There are 12 crystals that contain molybdenum to choose from, and the goal is a formation energy of -0.5576 eV/atom within 0.0500 eV/atom. Candidates are calculated in turn with LDA in VASP. The mean nearest-neighbour distance of each candidate is already known from earlier calculations:

```
candidate          mean nearest-neighbour distance (Å)
AgMo3S3 (P6_3/m)                                 2.493
WMoN2 (P6_3/mmc)                                 2.149
CaMoS2Cl (I-4m2)                                 2.435
Pt5Mo (P-62m)                                    2.732
AlMo3 (Pm-3n)                                    2.521
WMoSi2Ge2 (P4mm)                                 2.608
W2MoGe6 (C222)                                   2.624
NbMoSeS3 (P3m1)                                  2.441
AlNi2Mo (Heusler)                                2.511
TaW14Mo (I-42m)                                  2.565
Ta3MoC4 (Pm-3m)                                  2.199
Re3MoO12 (Cmmm)                                  1.868
```

For crystals that contain molybdenum, earlier results link a larger mean nearest-neighbour distance to a higher formation energy in most cases. This is used to pick the next candidate.

I started with WMoSi2Ge2 and got a formation energy of -0.3015 eV/atom.

That is too high, so the next pick has a smaller mean nearest-neighbour distance: AlNi2Mo, with 2.511 Å. It gives -0.2228 eV/atom.

AlNi2Mo broke the rule of thumb and moved the result away from the target, so more than the mean nearest-neighbour distance is involved. The search continues. To bring the value down, the next candidate has a smaller mean nearest-neighbour distance: CaMoS2Cl (2.435 Å). The result is -1.2191 eV/atom.

Drawing a straight line through the last two results gives a mean nearest-neighbour distance of roughly 2.485 Å. The closest remaining match is AgMo3S3 at 2.493 Å, with a result of -0.5293 eV/atom.

That result is within the tolerance of the target, so this is the crystal the search was after.